**Screening films with (110) faces for a particular electron affinity**

One at a time, 10 films with (110) faces are examined with PBE+D3(BJ) in GPAW 26.7.0 to find a crystal whose electron affinity comes to 1.422 eV, within 0.100 eV. Relaxation of the crystal structures preceded these calculations and was carried out with PBEsol.

Earlier calculations provide the band gap of each candidate, as listed below.

<table>
<tr><th>candidate</th><th>crystal structure</th><th>film</th><th>band gap (eV)</th></tr>
<tr><td>InCuSe2(110)</td><td>I-42d</td><td>12.2 Å</td><td>0.479</td></tr>
<tr><td>CsCl(110)</td><td>CsCl type</td><td>17.2 Å</td><td>4.496</td></tr>
<tr><td>C(110)</td><td>diamond</td><td>6.3 Å, H-capped</td><td>2.264</td></tr>
<tr><td>GaSb(110)</td><td>zinc blende</td><td>13.0 Å</td><td>0.441</td></tr>
<tr><td>Zn2GeO4(110)</td><td>I-42d</td><td>12.6 Å</td><td>2.061</td></tr>
<tr><td>GaCuSe2(110)</td><td>I-42d</td><td>7.9 Å</td><td>1.163</td></tr>
<tr><td>Mg2Si(110)</td><td>antifluorite</td><td>11.2 Å</td><td>0.162</td></tr>
<tr><td>AlSb(110)</td><td>zinc blende</td><td>4.4 Å</td><td>1.430</td></tr>
<tr><td>ZnBeO2(110)</td><td>I-42d</td><td>9.0 Å</td><td>2.779</td></tr>
<tr><td>MgCdTe2(110)</td><td>I-42d</td><td>11.4 Å</td><td>1.942</td></tr>
</table>

Among films with (110) faces, previous calculations indicate that a larger band gap usually goes with a smaller electron affinity. This trend informs which candidate to examine next. Beginning with Zn2GeO4(110), the electron affinity is found to be 5.411 eV. Since the value is too high, the next candidate should have a larger band gap. ZnBeO2(110), with 2.779 eV, gives 3.543 eV. The result exceeds the target, and the search turns to a larger band gap. The choice is CsCl(110), at 4.496 eV, which yields 0.925 eV. No crystal emerged from this search. According to the results and the rule that steered it, the crystal in question ought to have a band gap of between 2.779 eV and 4.496 eV, but none of the candidates still untried lies there. The nearest value, 0.925 eV, belonged to CsCl(110).